### Transverse strain of SrCuO2 (Cmcm) as a function of strain along [010] under uniaxial stress

The aim here is to find the strain along [010] under uniaxial stress at which SrCuO2 (Cmcm) has a transverse strain of -0.58 %, give or take 0.06 %. Each run uses MACE-MPA-0 in MACE 0.3.16. The available settings are limited to -2, -1, +1 and +2 %.

At -1 %, the first result is 0.31 %.

+2 % comes next, because the value is too high and a crystal that is stretched in one direction usually shrinks across it. This run gives -0.58 %.

This is close enough to -0.58 %, and the search ends.